At which pressure does the volume per atom of PbTiO3 (cubic perovskite) reach 11.93 Å³, within 0.03 Å³? This was determined with PBEsol calculations in VASP 6.6.1. Runs are restricted to 0, 2.5, 5 and 10 GPa.

The first run, at 0 GPa, gives 12.06 Å³.

Given that pressure lowers the volume per atom, and that the value so far is too high, the next setting is 5 GPa. It gives 11.76 Å³.

Joining the last two runs by a straight line gives an estimate of about 2.2 GPa, and the closest setting that can be used, 2.5 GPa, gives 11.91 Å³.

Since this is within the tolerance, no further runs are needed, and the search is complete after three runs.